# Tuning the mean nearest-neighbour distance of TiVCN (R3m) through the strain along [0001] under uniaxial stress

The question is at which strain along [0001] under uniaxial stress the mean nearest-neighbour distance of TiVCN (R3m) reaches 2.0757 Å, within 0.0008 Å. It is answered by PBEsol calculations in VASP 6.6.1. Runs may be carried out at -1.2, 0, +1.2 and +2.4 %, and at no other settings.

A starting run at +1.2 % yields 2.0742 Å.
Because stretching a crystal usually moves its atoms apart, a value that is too low indicates on which side the next setting should lie. The setting +2.4 % was taken and yielded 2.0780 Å.
Since no setting lies between +1.2 % and +2.4 %, and neither of their results is within the tolerance of the target, the search stops here. The target of 2.0757 Å is bracketed by the two results. The closest result is 2.0742 Å, at +1.2 %, and a straight-line estimate gives about +1.7 % for 2.0757 Å.